Search over shear strain between [110] and [001] for a target mean nearest-neighbour distance of BN (zinc blende)

The question addressed is at which shear strain between [110] and [001] the mean nearest-neighbour distance of BN (zinc blende) reaches 1.555 Å, within 0.001 Å. This is answered by LAK calculations in VASP 6.6.1. The choice of setting is confined to 0, +0.75, +1.5 and +2.25 %, as runs cannot be performed anywhere else.

A first run was made at 0 %, giving 1.570 Å. As the value from the first run, made at the edge of the available settings, was too high, only settings on one side are left to be considered. The run with +0.75 % gives 1.565 Å.

According to a straight line through the last two points, the target lies at about +2.25 %. A run at the nearest setting, +2.25 %, yielded 1.554 Å. As the target is reached within the tolerance, the search is stopped. Three runs were made in all.